Calculations with rVV10 in VASP, made for one candidate at a time, are used to identify which of 14 crystals that contain antimony has a band gap of 0.85 eV, within 0.02 eV.

The following table lists the formation energy of each candidate, known from earlier calculations.

```
candidate    structure  formation energy (eV/atom)
CdPdSb3           I4mm                        0.05
GeBi2Sb2Te7       P3m1                       -0.16
Sc3GeSbS7         P3m1                       -1.38
AlInSbN             Cm                       -0.19
Sb2Te2Se          R-3m                       -0.19
GeBi3SbTe7        P3m1                       -0.18
Ga2SbI            P3m1                       -0.19
B3SbN4            Amm2                       -0.13
GeSnSb4S8         C2/m                       -0.39
GeBiSbSe4          R3m                       -0.29
InGe2SbSe5        P3m1                       -0.32
Sc2GeSb2Te7       P3m1                       -0.55
GeBiSbS4           R3m                       -0.38
InAg4Sn2Sb      I4/mmm                        0.14
```

Guided by earlier results for crystals that contain antimony, in which a higher formation energy mostly came with a smaller band gap, the search picks its candidates accordingly.

The first candidate is GeBi3SbTe7, with a calculated band gap of 0.31 eV. Because the last result is too low, Sc2GeSb2Te7 is chosen next for its lower formation energy, -0.55 eV/atom. It yields 0.45 eV. A lower formation energy is needed after this low result, and Sc3GeSbS7, at -1.38 eV/atom, is calculated next, giving 0.85 eV. This crystal is therefore the one sought, and the search ends.